## Screening of crystals that contain fluorine for a chosen band gap

Which of 10 crystals that contain fluorine has a band gap of 13.26 eV, within 0.30 eV? We calculate band gap for one candidate at a time, at the GLLB-SC level with GPAW 26.7.0. Before the present calculations, each structure was relaxed with PBE.

For every candidate, mean atomic mass is known in advance:

```
candidate,structure,mean atomic mass (u)
CdF2,fluorite,50.1
CdF2,rutile,50.1
HfGe3F10,Pmmm,41.9
AlF3,R-3c,21.0
Ba2NF,P-3m1,76.9
CsAsF6,R-3,40.2
InF3,R-3c,43.0
GaF3,R-3c,31.7
LiF,rock salt,13.0
KCaCO3F,P-6m2,22.6
```

Within crystals that contain fluorine, previous results link a higher mean atomic mass mostly to a smaller band gap. The next candidate is chosen with this in mind.

First in line is Ba2NF, with a band gap of 3.60 eV. A lower mean atomic mass is needed, and KCaCO3F (22.6 u) is calculated next, returning 8.75 eV. Since the value is too low, LiF is tried next, having a lower mean atomic mass of 13.0 u. It yields 14.64 eV. Linear estimation from the latest pair suggests a mean atomic mass near 15.2 u, so AlF3 (21.0 u) is next, yielding 13.07 eV. This crystal is the one sought, and the search ends after four runs.